Calculations with PBE in CP2K 2026.2 are used to find at which pressure the band gap of ZrSi2GeO8 (P3) comes to 4.80 eV, within 0.01 eV. Structural relaxation preceded these calculations and was done with r2SCAN. Runs could be performed at 0, 2, 4 and 8 GPa and at no other settings.

A first calculation at 0 GPa gives 4.62 eV. With the first run placed at the extreme end of the range and its result too low, the search could only move in one direction. 2 GPa was therefore tried next, giving 4.72 eV. Drawing a straight line through the last two results puts the target near 3.6 GPa, so the next run is at 4 GPa, the closest setting available. It gives 4.77 eV. Although the last step moved in the right direction, it fell short, and a run further on at 8 GPa gives 4.80 eV. The result falls within the tolerance, which concluded the search.